Search over biaxial strain in the (001) plane for a prescribed volume per atom of RbYTeO (Pmm2)

Target: volume per atom of RbYTeO (Pmm2) equal to 32.60 Å³, tolerance 0.02 Å³. Variable: biaxial strain in the (001) plane. Method: PBEsol. Program: VASP 6.6.1. Runs are available only at the following settings: -2.25, -1.5, -0.75 and 0 %.

Starting at −1.5 %, the result is 32.33 Å³. The current result is too low. It is known that stretching a crystal usually gives it more volume. Accordingly, −0.75 % is chosen next. Result: 32.46 Å³. A straight line through the last two runs reaches the target at about +0.06 %. The nearest available setting is 0 %, which gives 32.61 Å³. This value lies within the tolerance around the target of 32.60 Å³, so the search stops here.

The table records each run in the sequence in which it was performed.

| strain (%) | volume per atom (Å³) |
|---|---|
| −1.5 | 32.33 |
| −0.75 | 32.46 |
| 0 | 32.61 |